PET-OMAD-S calculations in UPET are used to find the share of La replaced by Y at which KLaTe2 (R-3m) has a volume per atom of 36.6 Å³, to within 0.2 Å³. Calculations can be done at 0, 33.3, 66.7 and 100 % only.

Initial setting 66.7 % gives 35.4 Å³. The value is below the target, and the direction is not yet known. Second run at 0 % gives 37.7 Å³. A straight line through the last two runs reaches the target at about 32 %. Nearest available setting: 33.3 %, giving 36.6 Å³. This meets the target within the tolerance, and no further runs are needed.